At which biaxial strain in the (100) plane does the volume per atom of Th3Si2 (P4/mbm) come to 25.369 Å³, within 0.070 Å³? The following runs with r2SCAN in the unnamed plane-wave code settle this. Runs are limited to -2, -1, 0, +1 and +2 %, and no other setting can be chosen.

The search begins with a run at 0 %, which gives 25.723 Å³. The current value is too high. Since stretching a crystal usually gives it more volume, the next setting has to lie on the side that corrects this, which is -1 %. It gives 25.388 Å³. Since this is close enough to 25.369 Å³, within the tolerance, no further runs are needed. The search took two runs in total.